Goal: a volume per atom of 26.49 Å³, within 0.30 Å³. Candidates: 11 crystals that contain tellurium. Method: PET-MAD-S 1.6 in UPET, one candidate per run. Each candidate's mean atomic mass is known in advance. It is given below.

```json
[
  {"candidate": "Sn2TeS", "structure": "P4/mmm", "mean atomic mass (u)": 99.3},
  {"candidate": "Rb2YTe2F", "structure": "Cmmm", "mean atomic mass (u)": 89.0},
  {"candidate": "Li2Zn3Te4", "structure": "P-43m", "mean atomic mass (u)": 80.0},
  {"candidate": "MgPb2TeSe2", "structure": "P-3m1", "mean atomic mass (u)": 120.7},
  {"candidate": "CdPbTe2", "structure": "Fd-3m", "mean atomic mass (u)": 143.7},
  {"candidate": "Bi4Te2Se", "structure": "R-3m", "mean atomic mass (u)": 167.2},
  {"candidate": "ZnPb3Te4", "structure": "R-3m", "mean atomic mass (u)": 149.7},
  {"candidate": "SnPb4TeSeS3", "structure": "Imm2", "mean atomic mass (u)": 125.0},
  {"candidate": "BaPd2TeC", "structure": "P4mm", "mean atomic mass (u)": 98.0},
  {"candidate": "SbAsTe2Se", "structure": "Imm2", "mean atomic mass (u)": 106.2},
  {"candidate": "Pb2TeSe", "structure": "P4/mmm", "mean atomic mass (u)": 155.2}
]
```

Earlier results for crystals that contain tellurium show that a higher mean atomic mass mostly goes with a larger volume per atom. We use this to choose.

First candidate: MgPb2TeSe2. Result: 28.13 Å³.

Too high. Next is SbAsTe2Se, whose mean atomic mass is lower (106.2 u). The result is 28.23 Å³.

The result for SbAsTe2Se moved away from the target. This goes against the rule of thumb. So the mean atomic mass is not all that counts. The search goes on. Next comes Rb2YTe2F, chosen for its lower mean atomic mass of 89.0 u because the last result was too high, and it yields 33.37 Å³.

This is further from the target, not closer. So the mean atomic mass is not the only factor. We go on with the search after Rb2YTe2F. Since the result exceeds the target, Li2Zn3Te4 follows, with a lower mean atomic mass of 80.0 u, and yields 26.55 Å³.

The result meets 26.49 Å³. This is the crystal we sought, found after four runs.